A crystal with a chosen formation energy among crystals that contain iodine

Which of 13 crystals that contain iodine has a formation energy of −0.2528 eV/atom, within 0.0400 eV/atom? The formation energy was calculated with PBEsol in VASP, one candidate at a time. The mean nearest-neighbour distance of each candidate is known from earlier calculations and listed below.

```
candidate    structure  mean nearest-neighbour distance (Å)
CsKAgBiI5Br       Imm2                               3.1175
Na3I2Br         P4/mmm                               3.3531
TlAsI4            Cmmm                               2.9247
RbLi3I4          Pm-3m                               3.2334
CsGeI2Br        P4/mmm                               3.0791
Cs2SnPbI6       P4/mmm                               3.3342
GaI3O9            P6_3                               1.8480
CsRbSI3Br3         R3m                               2.8632
K4I2BrCl        I4/mmm                               3.5202
AlTlPt4P3I3       P3m1                               2.5139
Zn4CI4          I4/mmm                               2.5909
Cd2PI             P3m1                               2.5928
Rb2AgI3          P-3m1                               3.3332
```

For crystals that contain iodine, previous calculations suggest a simple rule: where the mean nearest-neighbour distance is larger, the formation energy is mostly lower. The next candidate is picked accordingly.

First in line is TlAsI4. Its formation energy is −0.4531 eV/atom.

Since the value is too low, the next candidate should have a smaller mean nearest-neighbour distance. That is CsRbSI3Br3, at 2.8632 Å, and it yields −0.9145 eV/atom.

With CsRbSI3Br3 the value went the wrong way, contrary to the rule of thumb. Clearly the mean nearest-neighbour distance does not decide everything, and the search goes on. Since the value is too low, the next candidate should have a smaller mean nearest-neighbour distance. That is AlTlPt4P3I3, at 2.5139 Å, and it yields −0.2876 eV/atom.

That matches the target of −0.2528 eV/atom, and the search ends with this crystal.